**Finding the biaxial strain in the (0001) plane that gives BN (P6_3/mmc) its wanted density**

At which biaxial strain in the (0001) plane does the density of BN (P6_3/mmc) reach 2.36 g/cm³, within 0.01 g/cm³? Calculations with LDA in GPAW answer this. The available runs use -2.4, -1.2, 0, +1.2 and +2.4 %, and nothing lies in between.

The search begins at 0 %, which gives 2.41 g/cm³. So far the value is too high. We know that stretching a crystal usually lowers its density. This points to +2.4 % as the next setting, and it yields 2.31 g/cm³. A linear estimate gives about +1.2 %. Since +1.2 % is the nearest available setting, we run it and get 2.36 g/cm³. That is close enough to the target of 2.36 g/cm³, and the search ends here.